Among 12 crystals of four elements, one with a formation energy of -1.777 eV/atom to within 0.070 eV/atom is sought. Each candidate in turn is calculated with SevenNet-l3i5 in SevenNet.

Previous calculations provide the mean nearest-neighbour distance for all candidates.

```
candidate,mean nearest-neighbour distance (Å)
MgHgAsBr (P3m1),2.602
AlGaIn4As6 (Cm),2.552
Ti2Ni3PtSi2 (Pm),2.443
FeOsSb3As (Pm),2.496
LaGeNO2 (I2_12_12_1),2.066
YSc2In2N5 (Cmmm),2.295
TiTa2Si4Ge2 (C222),2.571
TiVMnFe (P4mm),2.504
La4B2N2O3 (Cm),1.937
Hf2NiPtSi4 (Pm),2.464
Li2NbBiO6 (R3),2.056
LiAgSnN2 (P-4m2),2.173
```

Previous results for crystals of four elements show mean nearest-neighbour distance and formation energy rising mostly together, those with a larger mean nearest-neighbour distance having a higher formation energy. This guides the selection. For AlGaIn4As6, the first candidate, the calculated formation energy is -0.298 eV/atom. The result is too high. The next candidate therefore has a smaller mean nearest-neighbour distance: LaGeNO2, at 2.066 Å, which gives -1.815 eV/atom. This crystal is therefore the one sought, and the search ends.